Which of the crystals of space group P-4m2 has the wanted band gap

The task: find, among 13 crystals of space group P-4m2, a crystal whose band gap equals 1.635 eV to within 0.070 eV. revPBE calculations in PySCF handle one candidate at a time. All structures were relaxed with PBEsol before these calculations. We start from the known mean atomic mass of all candidates:

```
candidate   mean atomic mass (u)
Gd2AuSn4                  140.90
YNbO4                      40.97
HfSiC2                     57.65
Fe2Co3Ni3                  58.07
LuNbO4                     55.31
NbAlO4                     30.65
AlGaIn2Sb4                101.67
In2AsP                     83.88
LaNbO4                     49.30
GeSiC2                     31.18
InAlSb2                    96.33
ScNbO4                     33.64
TiSiC2                     24.99
```

Among crystals of space group P-4m2, a higher mean atomic mass mostly goes with a smaller band gap, according to earlier results. This guides our choice of candidates.

A first calculation for LuNbO4 yields 1.309 eV. Since the value is too low, we choose YNbO4, with a lower mean atomic mass of 40.97 u, and obtain 1.659 eV. The result satisfies the target 1.635 eV, so the search ends here. It takes two runs.